## Locating a desired minimum direct gap among crystals of space group Imm2

The question here is which of 10 crystals of space group Imm2 has a minimum direct gap of 3.084 eV, within 0.100 eV. I calculated the minimum direct gap for one candidate at a time with LDA in Quantum ESPRESSO 7.5. I took the structures from an earlier relaxation with r2SCAN.

The candidates and their known mean atomic masses are as follows.

| candidate | mean atomic mass (u) |
|---|---|
| YScAlN3 | 33.81 |
| GaInBN3 | 39.56 |
| MgZn2Se2S | 57.51 |
| GaInBP3 | 48.05 |
| Cd5SeS4 | 76.93 |
| As3N5 | 36.85 |
| Zn2BeSe2S | 54.96 |
| MgAl2Ga2CdO8 | 32.72 |
| GaB2N3 | 22.23 |
| Zn2HgSe2S | 86.89 |

Earlier results show a tendency among crystals of space group Imm2: a higher mean atomic mass mostly goes with a smaller minimum direct gap. This served as a guide for the choice.

1. I began with YScAlN3, which gave 1.020 eV.
2. With the result too low, a lower mean atomic mass was called for, and GaB2N3 (22.23 u) came next, giving 3.135 eV.

This crystal is the one that was sought, and the search ended after two runs.